For AlNi (CsCl type), the biaxial strain in the (111) plane required to bring the Fermi velocity to 6.852 ×10⁵ m/s, within 0.008 ×10⁵ m/s, was established by a series of PBE calculations with GPAW 26.7.0. Runs can be performed only at the settings -1.5, -0.75, 0, +0.75 and +1.5 %, and no intermediate values are accessible.

A first run at −0.75 % gave 6.935 ×10⁵ m/s. A second run at −1.5 % was made to determine the direction, since the first value was too high. It yielded 6.990 ×10⁵ m/s. The result moved away from the target. A run at 0 %, on the other side, gave 6.890 ×10⁵ m/s. Linear estimation from the last two runs gives approximately +0.57 %. The calculation was therefore performed at +0.75 %, the nearest setting available, and gave 6.854 ×10⁵ m/s. This result agrees with the target within the tolerance, so that no further runs were required.